Finding the right strain along [001] under uniaxial stress for a chosen volume per atom in Mg2SiGeN4 (Pc)

At which strain along [001] under uniaxial stress does the volume per atom of Mg2SiGeN4 (Pc) reach 11.397 Å³, within 0.008 Å³? Calculations with SevenNet-l3i5 in SevenNet 0.13.0 can answer this. Runs were possible at a fixed set of settings only. These were -1.5, -0.75, 0, +0.75 and +1.5 %.

A first calculation at -0.75 % gives 11.439 Å³. It is known that stretching a crystal usually gives it more volume. With the value too high, the search turns to -1.5 %. The result there is 11.399 Å³. The target is reached, and the search ends after two runs.